Among 11 films with (11-20) faces, one with an ionisation energy of 7.010 eV (tolerance 0.100 eV) is sought. Each candidate is calculated in turn at the HSE06@PBE level in GPAW 26.7.0. Structures were taken from a prior relaxation with LDA.

Values of band gap for each candidate, from earlier calculations, are listed below.

| candidate | crystal structure | film | band gap (eV) |
|---|---|---|---|
| YAgSe2(11-20) | P3m1 | 8.3 Å | 2.748 |
| Na2BrCl(11-20) | R-3m | 8.0 Å | 5.227 |
| Li3Sb(11-20) | P6_3/mmc | 6.8 Å | 1.380 |
| MgHgS2(11-20) | R3m | 8.1 Å | 2.715 |
| MgSnSeS(11-20) | R3m | 3.9 Å | 3.037 |
| LiGaO2(11-20) | R-3m | 7.2 Å | 4.233 |
| MgZnSe2(11-20) | R3m | 6.1 Å | 3.320 |
| GaAlN2(11-20) | P3m1 | 7.8 Å | 3.489 |
| LiZnSb(11-20) | P6_3mc | 4.3 Å | 1.387 |
| CsICl2(11-20) | R-3m | 12.0 Å | 3.277 |
| CaHfO2F2(11-20) | R3m | 7.3 Å | 6.239 |

Earlier results for films with (11-20) faces show that those with a larger band gap mostly have a higher ionisation energy. This guides the choice of candidates.

For MgZnSe2(11-20), the first candidate, the calculated ionisation energy is 6.428 eV.

The result falls short of the target. The next candidate has a larger band gap: LiGaO2(11-20) (4.233 eV), which gives 7.073 eV.

With this result the target of 7.010 eV is met. This is the crystal sought.